Sought: the biaxial strain in the (001) plane that brings the density of BaSnO3 (cubic perovskite) to 7.24 g/cm³, within 0.01 g/cm³. Each run uses r2SCAN in VASP. Runs are restricted to -3, -2, -1 and 0 %, and the search is confined to these settings.

First, 0 %: the run gives 7.14 g/cm³.
It is known that stretching a crystal usually lowers its density. Because the current value is too low, the next run used −2 % and obtained 7.34 g/cm³.
The last two runs, joined by a straight line, point to about −1.0 %. At −1 %, the nearest available setting, the result is 7.24 g/cm³.
This is within the tolerance. The search is complete after three runs.